The minimum direct gap of ZnHgSe2 (Pna2_1) is to be brought to 0.9 eV, within 0.1 eV, by choosing the thickness of a film with (100) faces. The calculations use the unnamed code with PBEsol. Calculations can be done at 3.6, 7.2, 10.7 and 14.3 Å and at no other setting.

The first run, at 14.3 Å, gives 0.7 eV. A value that is too low at the outermost setting leaves a single direction open. The search therefore continues with 10.7 Å and obtains 0.9 eV. The result lies close enough to 0.9 eV, so the search stops after two runs.